This search determines the biaxial strain in the (100) plane that gives Ge3Sn (P-4m2) a mean nearest-neighbour distance of 2.518 Å within 0.002 Å. Each run is a MACE-MPA-0 calculation in MACE 0.3.16. No runs can be made at settings other than -2, -1, 0, +1 and +2 %.

At 0 %, the first calculation gives 2.537 Å. The value so far is too high. Since stretching a crystal usually moves its atoms apart, the next setting is −1 %, which gives 2.524 Å. Continuing in the same direction, the next run is at −2 % and yields 2.513 Å. Between −2 % and −1 % no further setting is available, and the target of 2.518 Å falls between their results. Neither is close enough. −2 % comes nearest with 2.513 Å. A linear estimate puts the target at roughly −1.5 %.